**Screening of crystals that contain cadmium by formation energy**

Candidates: 9 crystals that contain cadmium. Wanted: a formation energy of -1.33 eV/atom, tolerance 0.03 eV/atom. The formation energy is computed candidate by candidate with PBE in Quantum ESPRESSO.

Each candidate's mean atomic mass is known in advance:

| candidate | structure | mean atomic mass (u) |
|---|---|---|
| Cd6TeSeS4 | C222 | 84 |
| MgCdTe2 | P3m1 | 98 |
| In2CdSe4 | I-4 | 94 |
| MgZnCd2S4 | Pmmm | 55 |
| CdSiO3 | Cm | 38 |
| Mg3Cd4Te6Se | R3m | 98 |
| Zn2CdHgS4 | P-42m | 72 |
| MgZn3Cd3O7 | Cm | 48 |
| MnCdO2 | Pmmm | 50 |

Guide for this search: among crystals that contain cadmium, those with a higher mean atomic mass mostly have a higher formation energy. This comes from earlier results. Candidate 1 is MnCdO2. The calculated formation energy is -1.08 eV/atom. The result is above the target. CdSiO3 has a lower mean atomic mass (38 u) and is tried next. It gives -1.78 eV/atom. The two latest results on a straight line point to a mean atomic mass near 46 u. Of the remaining crystals, MgZn3Cd3O7 is closest, with 48 u. It gives -1.38 eV/atom. No crystal found. Expected mean atomic mass: between 48 u and 50 u, going by the results and the rule used to guide the search. No candidate left to try lies in that interval. Best result was MgZn3Cd3O7, with -1.38 eV/atom.